Tuning the in-plane stress of SrSnO3 (Imma) by biaxial strain in the (100) plane

At which biaxial strain in the (100) plane does the in-plane stress of SrSnO3 (Imma) come to -3.3 GPa, to within 0.6 GPa? Calculations with rigid-ion Morse in LAMMPS are used to find out. Only the settings -2, -1, +1 and +2 % can be run.

A first calculation at +2 % yields 5.6 GPa. More stretching needs more tensile stress, and the value so far is too high. The next run accordingly uses +1 % and yields 2.9 GPa. A straight line through the last two runs reaches the target at about -1.3 %. The nearest available setting is -1 %, which gives -3.2 GPa. This meets the target of -3.3 GPa within the tolerance, and the search stops here.

The following table lists all runs in chronological order.

| strain (%) | in-plane stress (GPa) |
|---|---|
| 2 | 5.6 |
| 1 | 2.9 |
| -1 | -3.2 |